### Which biaxial strain in the (001) plane sets the mean nearest-neighbour distance of MnAlCo2 (Heusler) to a given value

Question: at what biaxial strain in the (001) plane does the mean nearest-neighbour distance of MnAlCo2 (Heusler) reach 2.426 Å, within 0.001 Å? I answered this with PBEsol calculations in VASP. The setting can only take the values -1.5, -0.75, 0, +0.75 and +1.5 %.

The initial calculation at 0 % gives 2.435 Å. Current result: too high. Stretching a crystal usually moves its atoms apart, so the correction points one way, and -1.5 % is the next run. It gives 2.426 Å. That is close enough to 2.426 Å to be within the tolerance, so no further runs are needed.